We have 9 crystals that contain calcium and want the one whose formation energy is -1.47 eV/atom, give or take 0.10 eV/atom. Using PBE in Quantum ESPRESSO, we compute the formation energy candidate by candidate. Earlier calculations give us the volume per atom of every candidate, listed below.

```
candidate      structure  volume per atom (Å³)
Ca3NbAs2C          P-6m2                  23.0
Ca2Zn2SeS3          P3m1                  26.3
SrCaTi2O6           Cmcm                  11.8
CaTi4S8             R-3m                  21.3
Ca2LiGe            F-43m                  24.4
BaSrCa2Nb4O12       I4mm                  13.5
CaZrHfPbO6         F-43m                  14.2
SrCaTiSnO6           I-4                  12.6
SrCaHf2O4F4           Pm                  13.1
```

We can use a trend from earlier results. For crystals that contain calcium, the formation energy is mostly higher where the volume per atom is larger.

Our first calculation, for Ca2LiGe, gives -0.16 eV/atom. The value is too high. Going to a smaller volume per atom, the next candidate is CaTi4S8 at 21.3 Å³, giving -1.51 eV/atom. Close enough to -1.47 eV/atom. This crystal is the one we were after.